Searching crystals of two elements for a chosen effective hole mass

The task is to find which of 10 crystals of two elements has an effective hole mass of 2.8 mₑ, to within 0.1 mₑ. Calculations with rVV10 in the unnamed code give the effective hole mass of one candidate at a time.

The table below collects the band gap of every candidate, taken from earlier calculations.

```
candidate  structure  band gap (eV)
WO2         P6_3/mmc          0.993
MoS2        P6_3/mmc          0.829
SiGe            P3m1          0.485
MgCl2      CdI2 type          5.108
CsF        rock salt          5.120
SnO             Cmce          1.345
PbS        rock salt          0.439
CO2             Pnma          6.286
MoSe2       P6_3/mmc          0.787
BeCl2           Ibam          6.200
```

The choice follows a trend from earlier results for crystals of two elements: those with a larger band gap mostly have a larger effective hole mass.

A calculation for SiGe, the first candidate, yields 0.1 mₑ. The value lies below the target, and CO2, with a larger band gap of 6.286 eV, comes next. The calculation yields 3.7 mₑ. The last two results, joined by a straight line, reach the target at a band gap of about 4.836 eV. Next comes MgCl2, the closest left at 5.108 eV, which gives 1.1 mₑ. A linear estimate calls for a band gap of about 5.878 eV. The nearest candidate still untried is BeCl2, at 6.200 eV, and its result is 2.8 mₑ. This crystal is the one the search looks for, so the search ends.